### Identification of a crystal with a given effective hole mass from among crystals of space group P3m1 that contain carbon

From 11 crystals of space group P3m1 that contain carbon, a crystal is to be identified whose effective hole mass is 0.598 mₑ, within 0.060 mₑ. The effective hole mass is obtained one candidate at a time from PBE calculations in GPAW.

The values of minimum direct gap from earlier calculations are collected in the following table.

\begin{tabular}{lr}
\hline
candidate & minimum direct gap (eV) \\
\hline
TiSi3C4 & 1.38 \\
Si3Sn2C5 & 1.89 \\
TiSi2C3 & 1.18 \\
ZrSi3C4 & 0.92 \\
Ti3CO8 & 2.69 \\
SiGePb2C4 & 0.35 \\
SiC3O8 & 2.12 \\
Li3LaSeC & 1.73 \\
GeSnC2 & 1.32 \\
HfSi2C3 & 1.14 \\
Si3PbC4 & 1.11 \\
\hline
\end{tabular}

Among crystals of space group P3m1 that contain carbon, a larger minimum direct gap has in earlier results mostly gone with a larger effective hole mass, and the search is guided accordingly. The first crystal calculated is ZrSi3C4, with a result of 0.459 mₑ. Since the value is too low, a candidate with a larger minimum direct gap is chosen, namely Si3PbC4 (1.11 eV). The calculation gives 0.578 mₑ. The search is thus complete: this crystal meets the requirement within the tolerance.